# Identifying a crystal with a given elastic constant C12 among crystals with the rock-salt structure

Sequential r2SCAN+rVV10 calculations in VASP are used to identify, among 10 crystals with the rock-salt structure, a crystal with an elastic constant C12 of 83.8 GPa within 4.0 GPa. For each candidate, the volume per atom is available from earlier calculations and is given in the table below.

| candidate | volume per atom (Å³) |
|---|---|
| ZrSi | 19.6 |
| ScN | 11.4 |
| CsH | 31.3 |
| CdSe | 22.7 |
| CdO | 13.0 |
| GeSe | 21.9 |
| YN | 14.6 |
| CdS | 20.1 |
| ZnO | 9.7 |
| NaF | 11.8 |

Previous results for crystals with the rock-salt structure establish a tendency for the elastic constant C12 to be lower where the volume per atom is larger. The search makes use of this.

1. For ScN, the first candidate, the calculated elastic constant C12 is 109.8 GPa.
2. The next candidate, YN, has a larger volume per atom of 14.6 Å³, chosen because the last result was too high. Its result is 86.5 GPa.

This crystal meets the criterion. The search ends after two runs.